Task: find the share of Cr replaced by W at which the entropy at 298 K of Cr (bcc) reaches 33.3 J/(K·mol of atoms) within 0.5 J/(K·mol of atoms), using PBEsol calculations in VASP. Runs can be made at 0, 25, 50, 75 and 100 % only.

At 75 %: 30.6 J/(K·mol of atoms). Too low, so a probe at 25 % follows and gives 25.2 J/(K·mol of atoms). A linear estimate puts the target at about 100 %, so 100 % is next and gives 33.0 J/(K·mol of atoms). This lies within the tolerance. Done after three runs.